The task is to find, among 11 crystals of space group C2, one with a band gap of 3.54 eV (within 0.20 eV). Candidates are calculated one by one using PW91 in GPAW. The crystal structures were relaxed beforehand with PBEsol. The candidates and their known mean atomic mass are as follows.

| candidate | mean atomic mass (u) |
|---|---|
| Al2CdTe2Se2 | 83 |
| Ge2Se3S | 69 |
| Hf3GeO8 | 61 |
| Si3GeO8 | 24 |
| Li2TaNbO6 | 38 |
| Ge9Pb | 86 |
| Y2TaNbO8 | 48 |
| YScSi2O7 | 27 |
| Zn6Te5Se | 92 |
| HfTiSi2Ge2 | 71 |
| HfTi | 113 |

The choice is guided by earlier results for crystals of space group C2. There, crystals with a higher mean atomic mass mostly had a smaller band gap.

Candidate one is Ge2Se3S, which gives 1.52 eV. The result is too low. We move to Li2TaNbO6, whose mean atomic mass is lower at 38 u, and get 3.80 eV. Drawing a straight line through the last two results, the target should lie near a mean atomic mass of 42 u. The closest remaining candidate is Y2TaNbO8 (48 u), which gave 3.65 eV. That matches 3.54 eV within the tolerance, so this is our crystal.